The task is to find the biaxial strain in the (0001) plane at which YSc2Al2N5 (R3m) has a minimum direct gap of 1.46 eV, within 0.02 eV. The calculations use r2SCAN in VASP. Results can be obtained at -3, -2, -1 and 0 % only.

The search starts at −2 %. The result is 1.30 eV. The result is too low, and one run cannot show the direction. So the next run is at −1 %, which gives 1.41 eV. The result is still short of the target, though it moved the right way. The next run, at 0 %, gives 1.52 eV. The target 1.46 eV is bracketed by two neighbouring settings, −1 % and 0 %. Both results lie outside the tolerance. So no setting is found. The closest is −1 %, which gives 1.41 eV. Linear interpolation suggests about −0.5 %.